Calculations with PET-OMat-S+D3(BJ) in UPET are used to find, among 15 crystals that contain indium, one with a mean nearest-neighbour distance of 2.5339 Å within 0.0300 Å. Each calculation treats a single candidate. The table below gives the known mean atomic mass of every candidate.

| candidate | structure | mean atomic mass (u) |
|---|---|---|
| ScGa2InO6 | R3 | 39.52 |
| Ga5In3Te3Se5 | P3m1 | 91.92 |
| In2SeS | P3m1 | 85.17 |
| Al3In3SbAs3P2 | P31m | 69.49 |
| LiIn5Te8 | C2 | 114.42 |
| YAl2InN4 | Pmm2 | 39.21 |
| In6Te2Se3S | Cm | 101.09 |
| In2IBr | C2/m | 109.11 |
| NaInSe2 | I-42d | 73.94 |
| AlInCdO4 | R3m | 45.46 |
| In5As2P3 | R3m | 81.69 |
| AlGa2In3As6 | P3m1 | 80.03 |
| Li3InN2 | I4_1/amd | 27.28 |
| Al2In2Se3S | P3m1 | 69.07 |
| AlGaIn2S6 | P-6m2 | 51.87 |

For crystals that contain indium, previous calculations indicate that the mean nearest-neighbour distance is mostly larger where the mean atomic mass is higher. The candidates are selected on this basis.

The search begins with AlGaIn2S6. Its mean nearest-neighbour distance is 2.4339 Å. Being below the target, the result points to a crystal with a higher mean atomic mass. For Al2In2Se3S, with 69.07 u, the calculation gives 2.5277 Å. With this result the search among the crystals is complete, after two runs.